# Screening of crystals that contain tin for a target density

Among 13 crystals that contain tin, a crystal with a density of 5.336 g/cm³, within 0.200 g/cm³, was sought. The density was calculated for one candidate at a time with MACE-MPA-0 in MACE. Each candidate is listed below with its mean atomic mass, which was available before the search.

```
candidate	structure	mean atomic mass (u)
Mg2Sn	antifluorite	55.77
Ti12GaIn2Sn	P-6m2	62.03
YSn3	Cu3Au type	111.26
In2AuSn	P-6m2	136.33
ScNbSn2O6	Amm2	47.13
Ni4Si3Sn	R3	54.72
FeCoSn2	P2/m	88.05
FeSn2H6	Fm-3m	33.26
SnO2	Cc	50.24
BaSn2PbO6	Pmm2	67.79
NaLaSn2O6	I-42m	49.53
Ca3Ti2SnO9	Cm	31.91
Ge4SnC	P2_1	70.21
```

The choice of candidates relied on earlier results for crystals that contain tin, in which the density is mostly higher where the mean atomic mass is higher. The first candidate is NaLaSn2O6, with a density of 6.197 g/cm³. The result is too high. The next candidate, FeSn2H6, has a lower mean atomic mass (33.26 u) and gives 5.220 g/cm³. This crystal meets the criterion, and the search stops here.